Which of 10 crystals that contain strontium has a bulk modulus of 88.37 GPa, within 6.00 GPa? The bulk modulus is calculated with MACE-MPA-0 in MACE, one candidate at a time.

For every candidate, earlier calculations provide the mean nearest-neighbour distance, listed below.

| candidate | structure | mean nearest-neighbour distance (Å) |
|---|---|---|
| SrCo2AsP | P4/mmm | 2.44 |
| SrCaSb | I4/mmm | 3.38 |
| BaSr3 | Fm-3m | 4.18 |
| Sr2TiSnO6 | P4/mmm | 2.15 |
| SrGa3 | Cu3Au type | 3.22 |
| Sr2InPO6 | P4/mmm | 2.04 |
| BaSr2Ta3O9 | Cmmm | 2.20 |
| Sr4NbRhO8 | C2/m | 2.15 |
| SrCaPt6O8 | Pm-3 | 2.14 |
| SrZnO2 | P4/mmm | 2.41 |

Among crystals that contain strontium, a larger mean nearest-neighbour distance has mostly gone with a lower bulk modulus in earlier results. That is used here to pick candidates. The first candidate is SrCaPt6O8, with a bulk modulus of 181.95 GPa. Above target. Next is SrGa3, chosen for its larger mean nearest-neighbour distance (3.22 Å), and it gives 34.41 GPa. That is too low, so a crystal with a smaller mean nearest-neighbour distance is next: SrCo2AsP, whose mean nearest-neighbour distance is 2.44 Å. It gives 88.82 GPa. This crystal fits the target, and the search ends here.